The target is a lattice parameter a of 3.567 Å for Cu (fcc), within 0.006 Å. We calculate with MEAM in LAMMPS to locate the pressure that gives it. Runs are available at 0, 4, 8 and 16 GPa and at no other setting.

At 0 GPa, the first calculation yields 3.613 Å. It is known that pressure usually shortens the lattice parameters. As the present result is too high, the search continues with 4 GPa and finds 3.582 Å. The value moves toward the target without reaching it, so the next run goes further, to 8 GPa, and yields 3.554 Å. The search ends without a suitable setting. The target of 3.567 Å lies between the results for 4 GPa and 8 GPa, which are neighbours, but neither falls within the tolerance. The closest is 8 GPa, with 3.554 Å, and a straight line between the two results reaches the target at about 6.1 GPa.

The following table records all runs of this study in the sequence in which we perform them.

| pressure (GPa) | a (Å) |
|---|---|
| 0 | 3.613 |
| 4 | 3.582 |
| 8 | 3.554 |